To find which of 13 crystals of space group P3m1 that contain nitrogen has a formation energy of -0.7443 eV/atom within 0.0600 eV/atom, I calculated the candidates one by one with r2SCAN in VASP 6.6.1. Earlier calculations provide the volume per atom for each candidate, as listed in the following table.

```
candidate   volume per atom (Å³)
In3P2N                      22.2
Zr2Hf2CN3                   12.0
In2BN3                      12.4
Zr3Mo3C2N4                  11.4
HfTi4CrN6                    9.8
Al3P2N                      16.8
Al3As2N                     18.3
Ga3P2N                      17.2
B3P2N                        9.8
TiNb2MoN4                   10.4
YNbN2                       12.3
AlIn2SbN2                   19.1
HfTiCN                      11.0
```

For crystals of space group P3m1 that contain nitrogen, earlier calculations show that the formation energy mostly rises with the volume per atom: a larger volume per atom usually comes with a higher formation energy. This guided my choice.

Starting with AlIn2SbN2, I obtain -0.2612 eV/atom.

The value is above the target. Moving to a smaller volume per atom, I calculated Al3P2N, whose volume per atom is 16.8 Å³, and found -0.7329 eV/atom.

The search therefore ends here, with this crystal as the one sought.